# Which thickness of a film with (010) faces gives the target band gap for Cd3TeSeS (Imm2)

The target was a band gap of 1.185 eV for Cd3TeSeS (Imm2), with a tolerance of 0.030 eV, and the setting to find was the thickness of a film with (010) faces. All runs used PBEsol in GPAW. Before these runs, the structures had already been relaxed with PBE. Runs were possible at 4.4, 6.6, 8.9 and 11.1 Å and at no other settings.

The first run, at 11.1 Å, gave 0.985 eV. The result from the first run, made at an end setting, was too low. Because no setting existed past that end, the search could only continue in one direction, and 6.6 Å gave 1.181 eV. That was within the tolerance of the target, so the search stopped there.